Here the target is a density of 6.775 g/cm³ for Sr2TaBiO6 (Amm2), within 0.050 g/cm³, and the quantity we vary is the pressure. Calculations are done with PBEsol in Quantum ESPRESSO. Keep in mind that calculations are available only at 0, 1.5, 3 and 4.5 GPa, so the answer has to be one of these settings.

Starting at 0 GPa, we find 6.631 g/cm³.

So far the result is too low. Recall that pressure raises the density. Following that, we try 1.5 GPa next and obtain 6.862 g/cm³.

There is no setting that works. The target of 6.775 g/cm³ falls between the results of the neighbouring settings 0 GPa and 1.5 GPa, and neither result is close enough. We take 1.5 GPa, the closer of the two, which gives 6.862 g/cm³. Connecting the two results with a straight line, the target is reached at about 0.9 GPa.